### Searching crystals with the rock-salt structure for a target band gap

Which of these 9 crystals with the rock-salt structure has a band gap of 6.864 eV, within 0.200 eV? We find out by running G0W0@PBEsol in VASP 6.6.1 on one candidate at a time. Before these calculations, we relax the crystal structures with a different method, PBE.

We already know the mean atomic mass of every candidate, so we list it here:

```
candidate,mean atomic mass (u)
BaS,85
MgO,20
KF,29
BaO,77
BaTe,132
NaH,12
PbS,120
BaSe,108
ZnO,41
```

Among crystals with the rock-salt structure, a higher mean atomic mass mostly goes with a smaller band gap, judging by earlier results. That guides our choice here.

We begin with BaTe and get 2.643 eV. Since we're below the target, we try BaO, with its lower mean atomic mass of 77 u. It gives 3.369 eV. Too low. We move to a lower mean atomic mass and take MgO, whose mean atomic mass is 20 u. It gives 6.867 eV. This crystal meets 6.864 eV, and we need to look no further.